The question here is which of 11 crystals of three elements has an elastic constant C13 of 43.68 GPa, within 3.00 GPa, with the elastic constant C13 calculated for one candidate at a time at the PET-OMat-S+D3(BJ) level in UPET.

The mean nearest-neighbour distance of each candidate is known from earlier calculations and is listed in the following table.

```json
[
  {"candidate": "CdHgI4", "structure": "P-4m2", "mean nearest-neighbour distance (Å)": 2.828},
  {"candidate": "NbInC2", "structure": "P6_3mc", "mean nearest-neighbour distance (Å)": 2.061},
  {"candidate": "YScN2", "structure": "I4_1/amd", "mean nearest-neighbour distance (Å)": 2.277},
  {"candidate": "Cu3SbS3", "structure": "R3c", "mean nearest-neighbour distance (Å)": 2.274},
  {"candidate": "LuTaO4", "structure": "R-3m", "mean nearest-neighbour distance (Å)": 2.098},
  {"candidate": "Zn2SeS", "structure": "P-4m2", "mean nearest-neighbour distance (Å)": 2.370},
  {"candidate": "Bi3TeSe2", "structure": "P-3m1", "mean nearest-neighbour distance (Å)": 2.971},
  {"candidate": "HgPbTe2", "structure": "R3m", "mean nearest-neighbour distance (Å)": 2.897},
  {"candidate": "Cd5TeSe4", "structure": "I-4m2", "mean nearest-neighbour distance (Å)": 2.673},
  {"candidate": "Pt4SeS7", "structure": "P3m1", "mean nearest-neighbour distance (Å)": 2.399},
  {"candidate": "Al2SbAs", "structure": "R3m", "mean nearest-neighbour distance (Å)": 2.513}
]
```

Earlier results for crystals of three elements show that those with a larger mean nearest-neighbour distance mostly have a lower elastic constant C13, and this trend guided the choice of candidates.

The search starts with CdHgI4, for which the calculation gives 10.74 GPa. Because the last value is too low, Cd5TeSe4 is chosen next for its smaller mean nearest-neighbour distance of 2.673 Å, yielding 42.32 GPa. As this result meets the target within the tolerance, this crystal is the one being looked for, and the search was complete after two runs.